I tried to identify which of 9 crystals that contain gallium has a minimum direct gap matching 0.749 eV within 0.100 eV. For this I ran LDA calculations in CP2K 2026.2, one candidate at a time.

The following table shows the volume per atom of the candidates, as known from earlier calculations.

```
candidate   structure  volume per atom (Å³)
Al2Ga3N5          R3m                 10.81
Al2GaIn2P5         Cm                 21.74
Ga3AlAs4        P-4m2                 22.24
Ga2SeS           P3m1                 22.11
GaInP2            R3m                 22.30
Al4GaBN6           Cm                  9.58
Al2Ga3As5         R3m                 22.26
GaAlN2         Pca2_1                 10.68
ScGaInN3           Cm                 13.37
```

Among crystals that contain gallium, a larger volume per atom mostly goes with a smaller minimum direct gap, according to earlier results. This helped me decide which candidate to try.

1. My first calculation was for GaAlN2, with a result of 3.220 eV.
2. The value was too high. I therefore picked Ga3AlAs4, with a larger volume per atom of 22.24 Å³, and got 0.771 eV.

That meets the target of 0.749 eV within the tolerance, so this is the crystal I wanted, found after two runs.